**Finding a target maximum gap near the Fermi level among point defects in crystals that contain aluminium**

Which of 12 point defects in crystals that contain aluminium has a maximum gap near the Fermi level of 0.44 eV, within 0.10 eV? The maximum gap near the Fermi level is calculated for one candidate at a time with r2SCAN in VASP.

Below is the distance to the site's neighbours for every candidate. These values were calculated earlier.

```
candidate   crystal structure                      defect  mean distance to neighbours (Å)
Zn3Al2S6                   R3  Cl-doped, cell of 33 atoms                           2.4103
Al2AsP                  P-4m2  Si-doped, cell of 32 atoms                           2.4482
Al2GaAs3                 Imm2  Be-doped, cell of 30 atoms                           2.2906
MgAlInO4                 Imma  Ge-doped, cell of 28 atoms                           1.9397
AlBO3                    R-3c  Ni-doped, cell of 40 atoms                           1.9930
Al2O3                    R-3c  As-doped, cell of 40 atoms                           2.0931
AlGaTe2                     –             12.5% Pb, sheet                           3.0021
Al3As2P                  Imm2  Ge-doped, cell of 30 atoms                           2.4961
Sc2AlIn3N6               P3m1  Zr-doped, cell of 36 atoms                           2.2417
MnAl2O4                spinel  Cu-doped, cell of 28 atoms                           1.9805
Sc2AlGaO6                  R3  Sn-doped, cell of 40 atoms                           2.1946
AlAs              zinc blende   P-doped, cell of 54 atoms                           2.5243
```

Within point defects in crystals that contain aluminium, the maximum gap near the Fermi level is mostly smaller where the distance to the site's neighbours is larger. Earlier results show this trend. It guides which candidate comes next.

The search starts with Ni-doped AlBO3. The result is 4.25 eV. This is too high. A crystal with a larger distance to the site's neighbours is next: P-doped AlAs, with 2.5243 Å. It gives 0.45 eV. The crystal meets the target. No further candidates are needed.